The task was to find which of 10 point defects in crystals that contain oxygen has a change in volume per atom of 10.15 %, within 0.40 %. The change in volume per atom was calculated for one candidate at a time with PBEsol+D3 in SIESTA.

The distance to the site's neighbours of each candidate was already known from earlier calculations and is listed below.

| candidate | crystal structure | defect | mean distance to neighbours (Å) |
|---|---|---|---|
| Ba2PbO4 | I4/mmm | 12.5% Cl | 2.6793 |
| MgZn4O5 | I-4m2 | 12.5% Al | 1.8083 |
| LiO | P6_3/mmc | K-doped, cell of 32 atoms | 2.2771 |
| MgZnO2 | Pmn2_1 | 25% Al, +2% biaxial strain in the (001) plane | 1.8304 |
| SiO2 | I-42d | Al-doped, +1% biaxial strain in the (001) plane, cell of 24 atoms | 1.7545 |
| Bi2SeO2 | I4/mmm | 25% Ga | 1.9292 |
| SrCaAu4O8 | I-4 | 6.25% Cl | 2.3432 |
| Si2GeSnO8 | Cmm2 | 6.25% H | 1.9793 |
| ZnO | wurtzite | 12.5% N | 1.9204 |
| AlInCdO4 | Imma | Sb-doped, cell of 28 atoms | 2.2102 |

Previous results for point defects in crystals that contain oxygen had shown that a larger distance to the site's neighbours was mostly accompanied by a larger change in volume per atom, and the next pick was based on this.

MgZnO2 with 25% Al was calculated first. Its change in volume per atom came out at 0.92 %. Since the value fell short of the target, K-doped LiO was chosen for its larger distance to the site's neighbours of 2.2771 Å. The result was 10.43 %. This crystal satisfied the criterion, and the search was closed.